### Tuning the ionisation energy of WS2 (P6_3/mmc) by number of layers

We searched for the number of layers that brought the ionisation energy of WS2 (P6_3/mmc) to 5.42 eV, to within 0.03 eV, using PW91 calculations in VASP 6.6.1. Before these calculations, the crystal structures had been relaxed with rev-vdW-DF2. Only a fixed set of settings was available for the simulations: 1, 2, 3 and 5 layers.

The search began at 3 layers, which gave 5.29 eV.

Since the result fell short and a single run said nothing about the direction, 2 layers was tried next. It gave 5.41 eV. With that, the target of 5.42 eV was met, and the search stopped.